The aim is to find the share of P replaced by Sb giving BP (zinc blende) a Young's modulus of 223.04 GPa, accurate to 7.00 GPa. Each run is a PET-OMAD-S calculation in UPET. Only the settings 0, 25, 50, 75 and 100 % are available for runs.

We start at 25 %, which gives 259.20 GPa. That is too high, and a single run does not show which way to go, so a second run is made at 0 %. It gives 313.41 GPa. A straight line through the last two runs reaches the target at about 42 %. The nearest available setting is 50 %, which gives 221.81 GPa. This meets the target of 223.04 GPa within the tolerance, so no further runs are needed.